The question was at which share of Pb replaced by Sn the lattice parameter a of CaPb3 (Cu3Au type) reached 4.7553 Å, within 0.0090 Å. We answered it with PBEsol calculations in VASP. The answer had to come from runs at 0, 33.3, 66.7 and 100 %. Those were the only settings allowed.

A first run at 0 % came out at 4.8657 Å.
The first run had used the setting at one end of the range. Its result was too high. Only settings on one side were left. The next was 33.3 %. It gave 4.8114 Å.
We drew a straight line through the last two results. It hit the target near 68 %. We ran the closest setting, 66.7 %, and got 4.7525 Å.
That met the tolerance. The search was over after three runs.